A crystal with a chosen maximum zone-centre phonon frequency without LO shift among crystals of three elements

We look for a crystal among 12 crystals of three elements with a maximum zone-centre phonon frequency without LO shift of 413 cm⁻¹. A result within 30 cm⁻¹ counts. Each candidate is calculated on its own with PBEsol in the unnamed plane-wave code.

The following table gives the mean nearest-neighbour distance of every candidate, taken from earlier calculations.

```
candidate  structure  mean nearest-neighbour distance (Å)
HfNbC2      I4_1/amd                                 2.26
Nb4WMo5       P4/mmm                                 2.75
TiTaSi2        P-6m2                                 2.65
V2Pb3O7       I4/mmm                                 2.09
TiAlW2        P4/mmm                                 2.66
SiGeO4            C2                                 1.65
Al2GeC      P6_3/mmc                                 2.24
TiNbGe2         Amm2                                 2.71
AlAuTe2        I-42d                                 2.66
GaNi5P        P4/mmm                                 2.29
InAuPd2       P4/mmm                                 2.81
B6AsN5            Cm                                 1.60
```

For crystals of three elements, earlier results show that the mean nearest-neighbour distance and the maximum zone-centre phonon frequency without LO shift mostly move in opposite ways. So a larger mean nearest-neighbour distance points to a lower maximum zone-centre phonon frequency without LO shift. I chose candidates with this in mind.

We start with AlAuTe2. The result is 307 cm⁻¹. That value is too low. We move to a smaller mean nearest-neighbour distance and take GaNi5P, whose mean nearest-neighbour distance is 2.29 Å. The result is 408 cm⁻¹. This is within the tolerance. So this crystal is the one, found after two runs.